## Finding the number of layers that gives HfSeS (P3m1) a target electron affinity

We want the number of layers at which HfSeS (P3m1) has an electron affinity of 5.097 eV, give or take 0.007 eV. The runs below use PBE+D3(BJ) in VASP 6.6.1. You can't pick an arbitrary value here. Runs are possible only at 1, 2, 3 and 5 layers.

The run at 3 layers is the starting point, and it yields 5.069 eV. This falls short of the target. To find out which way to move, the next run is at 5 layers, and it comes out at 5.101 eV. That is within the tolerance, so the search stops here.